At what pressure does the mean nearest-neighbour distance of ErGa3 (Cu3Au type) reach 2.84 Å, to within 0.01 Å? Calculations with PBEsol in VASP 6.6.1 answer the question. The calculations can only be run at a fixed set of settings, however: 0, 5, 10 and 15 GPa.

Starting at 0 GPa, we obtain 2.95 Å. At this point the value is too high. It is well established that pressure usually brings the atoms closer together, so 5 GPa is the sensible next step. It gives 2.89 Å.

The linear estimate from the two latest runs is about 9.2 GPa. Running at 10 GPa, the nearest possible setting, gives 2.84 Å. This falls within the tolerance of the target, and the search ends after three runs.

Below, the runs are listed one by one, in the same order as they were performed.

```
pressure (GPa)  mean nearest-neighbour distance (Å)
0                                              2.95
5                                              2.89
10                                             2.84
```